Finding a crystal with a given Young's modulus among crystals that contain tellurium

The question was which of 12 crystals that contain tellurium has a Young's modulus of 151.8 GPa, within 1.0 GPa. The Young's modulus was calculated with r2SCAN+rVV10 in the unnamed code, for one candidate at a time.

The table below gives the volume per atom for each candidate, as obtained in earlier calculations.

\begin{tabular}{lr}
\hline
candidate & volume per atom (Å³) \\
\hline
W4Te5S3 (Cm) & 22.968 \\
SnPb3Te4 (Pm-3m) & 33.608 \\
As2Te2Se (R-3m) & 26.634 \\
Sr2CuTeO6 (I4/m) & 12.408 \\
Hf3Te5Se (R3) & 30.093 \\
W2Te3S (Cm) & 23.968 \\
MoTe2 (P6\_3/mmc) & 25.681 \\
Ga2Te2S (Cc) & 28.686 \\
Sc4GeTe7 (P-3m1) & 29.455 \\
Ge2Te (P2\_1/m) & 27.737 \\
MoTeS (R3m) & 21.449 \\
Mo3Te5Se (R3) & 25.312 \\
\hline
\end{tabular}

For crystals that contain tellurium, a larger volume per atom has been found in earlier results to go mostly with a lower Young's modulus. The choice was guided by this.

1. For MoTe2, the first candidate, the Young's modulus came out as 71.1 GPa.
2. Too low, so the search moved to a smaller volume per atom, choosing Sr2CuTeO6 at 12.408 Å³. It gave 151.6 GPa.

With this value the target of 151.8 GPa is reached within the tolerance, and this crystal was taken as the answer after two runs.